## Tuning the mean nearest-neighbour distance of AlIn7AsP7 (Pm) by biaxial strain in the (001) plane

To find the biaxial strain in the (001) plane at which AlIn7AsP7 (Pm) has a mean nearest-neighbour distance of 2.515 Å within 0.001 Å, runs at several settings are calculated with r2SCAN in VASP. Calculations are available only at 0, +0.5, +1 and +1.5 %.

At 0 %, the first calculation gives 2.509 Å.

The value found up to this point is too low. Stretching a crystal usually moves its atoms apart, so the search moves to +0.5 %, where the result is 2.515 Å.

This meets the target of 2.515 Å within the tolerance, which ends the search.